How the Fermi velocity of TaWN2 (Pmm2) depends on biaxial strain in the (100) plane: status of the search

The question for TaWN2 (Pmm2) is at which biaxial strain in the (100) plane its Fermi velocity reaches 4.660 ×10⁵ m/s, within 0.040 ×10⁵ m/s. I am answering it with PBE calculations in FLEUR. Runs are possible only at -3, -1.5, 0, +1.5 and +3 %, so the answer has to come from these settings.

I started at 0 %, which gives 5.043 ×10⁵ m/s.

The value is above the target, and with a single point I cannot tell which way to move. I tried -1.5 % next and got 5.283 ×10⁵ m/s.

The linear estimate from the last two runs is about +2.4 %. At +3 %, the nearest setting I can use, the result is 4.655 ×10⁵ m/s.

Since this is within the tolerance, no further runs were needed.

For reference, here are the runs from this report in the order in which I carried them out.

| strain (%) | mean Fermi velocity (×10⁵ m/s) |
|---|---|
| 0 | 5.043 |
| -1.5 | 5.283 |
| 3 | 4.655 |